The question addressed was which of 16 crystals that contain iodine attains a bulk modulus of 11.58 GPa, within 1.00 GPa. The bulk modulus was calculated successively for single candidates, using PBE with Quantum ESPRESSO.

The table below gives the mean nearest-neighbour distance of each candidate, as obtained in earlier calculations.

```
candidate         structure  mean nearest-neighbour distance (Å)
Ca3PI3                Pm-3m                                3.099
KI                rock salt                                3.579
LiI                wurtzite                                2.789
CaAg2IN              P4/mmm                                2.508
K2ReI6                Fm-3m                                3.040
CsPbI3     cubic perovskite                                3.464
CsRbSnI6              F-43m                                3.202
CsTlIBr              P4/mmm                                3.574
CuI             zinc blende                                2.630
SrI2               fluorite                                3.491
NaLaPI               P4/mmm                                3.024
K2CaIN               P4/mmm                                2.835
CsTlICl                P4mm                                3.270
NaLi3I4               Pm-3m                                3.088
Na4HI3                Pm-3m                                3.175
Na4H3I                Pm-3m                                2.847
```

For crystals that contain iodine, it was found earlier that the bulk modulus is mostly lower where the mean nearest-neighbour distance is larger. This trend is used in selecting candidates.

The search was started with LiI. Its bulk modulus was found to be 14.56 GPa. Since the last result was too high, a candidate with a larger mean nearest-neighbour distance was taken. For Na4H3I (2.847 Å), 17.66 GPa was obtained. Against expectation, the value for Na4H3I lies further from the target. Evidently the mean nearest-neighbour distance does not determine the outcome alone. The search was continued. A result above the target was obtained, so NaLaPI was selected, having a larger mean nearest-neighbour distance of 3.024 Å. The calculation gave 40.55 GPa. The result for NaLaPI moved away from the target, contrary to the rule of thumb. The mean nearest-neighbour distance is therefore not the only factor, and the search was continued. A result above the target was obtained, so KI was selected, having a larger mean nearest-neighbour distance of 3.579 Å. The calculation gave 11.03 GPa. The target of 11.58 GPa is thus met within the tolerance, and the search is concluded after four runs.